Selecting one of the crystals of space group P4/mmm by its longitudinal speed of sound

Calculations with MACE-MPA-0 in MACE search 12 crystals of space group P4/mmm for a longitudinal speed of sound of 5.2 km/s, within 0.1 km/s. One candidate is calculated at a time. The table lists the candidates with their mean nearest-neighbour distance. The values come from earlier calculations.

```
candidate   mean nearest-neighbour distance (Å)
NbCrCN                                   2.0911
Hf5CrN6                                  2.1789
CuAu                                     2.7243
Al2PtIr                                  2.6385
Ge3PbTeSe3                               2.9490
YPbPTe                                   3.0689
BaHfGa2O6                                2.0753
LaYAl2O6                                 2.0360
BaZrSeO2                                 2.4560
SrCa2BiP                                 2.9309
TiSnPb2O6                                2.1526
RhMo                                     2.7414
```

In crystals of space group P4/mmm, the mean nearest-neighbour distance and the longitudinal speed of sound mostly move in opposite directions, as earlier results show. Those with a larger mean nearest-neighbour distance thus tend to have a lower longitudinal speed of sound. This guided the search.

First, YPbPTe is tried. It gives a longitudinal speed of sound of 3.7 km/s. This falls short of the target. Al2PtIr is chosen next, since its mean nearest-neighbour distance of 2.6385 Å is smaller. The result is 5.2 km/s. This is the crystal that was looked for. No further crystals were checked.